To find which of 10 crystals of space group Immm has a minimum direct gap of 3.00 eV within 0.08 eV, calculations with mBJ in VASP were carried out candidate by candidate. Relaxation of the crystal structures had been carried out with PBEsol before these calculations.

For all candidates, the mean atomic mass is known in advance, as listed below.

```
candidate,mean atomic mass (u)
Rb2PtS2,86.0
Rb2PtSe2,104.8
Hf2TiO6,55.6
Si2GeSnO8,31.3
Al2BN3,17.8
Sc2GaN3,33.6
Na2PtS2,61.0
Zr2HfTiO8,44.7
Si3GeO8,23.7
Al2InN3,35.1
```

For crystals of space group Immm, earlier results indicate that the minimum direct gap is mostly smaller where the mean atomic mass is higher. This was taken into account when the candidates were chosen.

For Si2GeSnO8, the first candidate, the calculation gave 4.12 eV. Too high a result led to the choice of a crystal with a higher mean atomic mass, namely Na2PtS2 (61.0 u), which yielded 2.37 eV. By a linear estimate from the two latest results, the target corresponds to a mean atomic mass of about 50.3 u. The closest remaining candidate, Hf2TiO6 at 55.6 u, yielded 3.01 eV. The search was accordingly concluded, this crystal being the one that was looked for.